The aim is to find, among 14 films that contain gallium, one with an ionisation energy of 5.237 eV (tolerance 0.090 eV). Candidates are calculated one by one using PBE in CP2K 2026.2. Structures were taken as relaxed with PBEsol prior to the calculations reported here. Values of band gap from earlier calculations are listed for every candidate below.

\begin{tabular}{lrrr}
\hline
candidate & crystal structure & film & band gap (eV) \\
\hline
Ga5Sb2As2P(11-20) & R3m & 6.2 Å & 0.2 \\
Sc2GaN3(10-10) & P-3m1 & 5.4 Å & 2.0 \\
Ga4C3(11-20) & R-3m & 6.7 Å & 0.8 \\
GaAlAs2(11-20) & R3m & 6.0 Å & 0.2 \\
InGaZnO4(11-20) & R3m & 5.0 Å & 1.2 \\
GaIn3As2P2(010) & Cm & 10.4 Å & 1.0 \\
Al2GaAs2P(100) & Imm2 & 5.9 Å & 0.3 \\
MgScGaO4(11-20) & R3m & 6.6 Å & 3.3 \\
Al2Ga3P4N(11-20) & R3m & 7.5 Å & 1.5 \\
AlGaCu2O4(001) & Pnnm & 5.8 Å & 1.0 \\
GaInSb2(11-20) & P3m1 & 4.5 Å & 1.3 \\
ScAlGaN3(11-20) & P3m1 & 8.1 Å & 1.8 \\
GaCl2(001) & Pnna & 4.7 Å & 4.1 \\
AlGaO3(0001) & R-3 & 17.7 Å & 3.8 \\
\hline
\end{tabular}

For films that contain gallium, earlier results link a larger band gap to a higher ionisation energy in most cases, so candidates were chosen with this in mind.

The first candidate is GaAlAs2(11-20), with an ionisation energy of 5.144 eV. To bring the value up, a candidate with a larger band gap is needed. Al2GaAs2P(100), whose band gap is 0.3 eV, gives 5.317 eV. That matches 5.237 eV closely enough, so the search stops after two runs.